### Finding the biaxial strain in the (0001) plane at which WMoSe2S2 (P-6m2) has the desired strain normal to the plane

Calculations with r2SCAN+rVV10, run in VASP, are used to find the biaxial strain in the (0001) plane that gives WMoSe2S2 (P-6m2) a strain normal to the plane of −1.3 % within 0.1 %. Only the settings -3, -1.5, +1.5 and +3 % are available for runs.

The initial run at −3 % gives a value of 1.4 %. The value obtained is too high. Physically, a crystal that is stretched in a plane usually gets thinner across it. The search accordingly proceeds to +1.5 %, with a result of −0.7 %. Drawing a straight line through the last two results places the target at about +2.8 %. The run is made at +3 %, the nearest setting, and gives −1.3 %. The target is −1.3 %, and this result falls within the tolerance. The search ends after three runs.